### A search among crystals that contain sulfur for a given volume per atom

Calculations with PBE in VASP 6.6.1, one candidate at a time, are to find which of 11 crystals that contain sulfur has a volume per atom of 16.02 Å³ within 0.30 Å³. The mean atomic mass of each candidate is already known and is listed below.

```
candidate	mean atomic mass (u)
BiS7 (P4/mmm)	54
ZrHf3S8 (P-3m1)	74
Ga2SiS (P2_1)	50
Be2S3 (P1)	23
Ga2PtS4 (P3m1)	66
Zr3S2 (R-3m)	68
Li2S3 (P-62m)	22
Al3S4I (R-3m)	42
AgBiSCl2 (Cmcm)	84
Be2S3 (P-4m2)	23
Zn3S4 (P-43m)	46
```

Since earlier results for crystals that contain sulfur mostly pair a higher mean atomic mass with a larger volume per atom, the search is steered accordingly.

Starting with Be2S3 (P-4m2), the result is 16.68 Å³.

Too high. Moving to a lower mean atomic mass, the next candidate is Li2S3 (22 u), which gives 16.20 Å³.

This crystal matches the target, and the search ends here.